The aim here is to find the pressure at which Al2GaInO6 (R3) has a minimum direct gap of 4.35 eV, within 0.02 eV. The calculations use rSCAN in GPAW. The crystal structures were relaxed with PBEsol before these calculations. Keep in mind that results exist only at 0, 2.5, 5 and 7.5 GPa.

A first calculation at 2.5 GPa comes out at 4.16 eV. That is too low, and one run doesn't show which way to go, so a second run follows at 0 GPa. It gives 4.06 eV. A straight line through the last two runs reaches the target at about 7.2 GPa. The nearest available setting is 7.5 GPa, which gives 4.36 eV. It is within the tolerance, so the search is done after three runs.